We determine, through calculations with PBE in Quantum ESPRESSO, the pressure at which the minimum direct gap of Mg2SeS (P3m1) equals 2.750 eV within 0.020 eV. Only the settings 0, 2, 4 and 6 GPa were available for the calculations, and any answer must be drawn from them.

A first calculation at 6 GPa gives 3.199 eV. With the first run at a limit of the range and its value too high, the search could move in one direction only. It turned next to 4 GPa, and the result was 3.059 eV. From the last two runs, a linear estimate puts the target at roughly -0.4 GPa. At 0 GPa, the closest setting available, the result is 2.748 eV. This lies within the tolerance, so the search ends here.